## Share of Sc replaced by In needed for a chosen lattice parameter a in Sc5AlN6 (P2/m)

We look for the share of Sc replaced by In at which Sc5AlN6 (P2/m) has a lattice parameter a of 5.535 Å, within 0.010 Å. The runs use PET-OMat-S+D3(BJ) in UPET. We can only run the calculations at 0, 40, 60, 80 and 100 %.

Starting at 0 % yields 5.419 Å. The first run used an end setting and gave a value that was too low. Only settings on one side remain. The next is 60 %, which gives 5.533 Å. That matches 5.535 Å within the tolerance, and the search is done.